Screening crystals of three elements by minimum direct gap

The question is which of 16 crystals of three elements reaches a minimum direct gap of 1.522 eV, within 0.200 eV. I compute the candidates one by one with revPBE in GPAW 26.7.0. I used structures that had been relaxed beforehand with PBEsol.

Below, the candidates are listed with their known mean atomic mass.

\begin{tabular}{lrr}
\hline
candidate & structure & mean atomic mass (u) \\
\hline
KZnAs & P6\_3/mmc & 59.80 \\
TlBiI4 & Cmmm & 153.49 \\
PbZrO3 & Amm2 & 69.28 \\
InAgO2 & R-3m & 63.67 \\
Cd2As3I & C2/c & 96.08 \\
Ba2SnO4 & I4/mmm & 65.34 \\
ZrHfO4 & Pc & 55.62 \\
Cd2TeSe & R3m & 107.85 \\
CuScO2 & P6\_3/mmc & 35.12 \\
Na2CO3 & C2/m & 17.66 \\
V2CdO6 & C2/m & 34.48 \\
HfWO5 & Pmma & 63.19 \\
MgZn2S3 & P3m1 & 41.87 \\
Si2GeN4 & Imma & 26.40 \\
ZnSnSe2 & P3m1 & 85.51 \\
SiSn3O8 & R-3 & 42.68 \\
\hline
\end{tabular}

In earlier results for crystals of three elements, the minimum direct gap mostly falls as the mean atomic mass rises, so a higher mean atomic mass points to a smaller minimum direct gap. I picked candidates on that basis. My first calculation is for CuScO2 and gives 2.419 eV. To bring the value down, I pick KZnAs, with a higher mean atomic mass (59.80 u), and get 0.551 eV. A straight line through the last two results puts the target at a mean atomic mass of about 46.97 u. Of the remaining candidates, SiSn3O8 comes nearest (42.68 u), and it gives 1.484 eV. This crystal meets the target of 1.522 eV, which ends the search.